**Selecting from crystals of three elements by Debye temperature**

PET-OMat-S calculations in UPET 0.3.1, one candidate at a time, are used to find which of 12 crystals of three elements has a Debye temperature of 163 K to within 10 K. Known mean nearest-neighbour distances of the candidates, from earlier calculations:

```
candidate	mean nearest-neighbour distance (Å)
Ni3PtAs8 (R-3)	2.41
In2Pd2Bi (P3m1)	2.80
CoRuSi2 (P2_1)	2.33
MgGeN2 (R3m)	1.89
Fe3NiPt2 (C2/m)	2.62
Nb2Cr3Mo (R-3m)	2.64
Ti2CuRu (P4mm)	2.59
NiCu5Sn6 (R-3)	2.59
Lu2BiSb (R-3m)	3.07
V6PtSi (Pm-3)	2.42
FeCoNi2 (Pmm2)	2.48
Ta5WC6 (C2/m)	2.22
```

Among crystals of three elements, a larger mean nearest-neighbour distance has mostly gone with a lower Debye temperature in earlier results. The search uses this to pick candidates.

Run 1, Ni3PtAs8: 336 K. The result is too high. Moving to a larger mean nearest-neighbour distance, In2Pd2Bi at 2.80 Å gives 168 K. The result is close enough to 163 K, and the search ends with this crystal.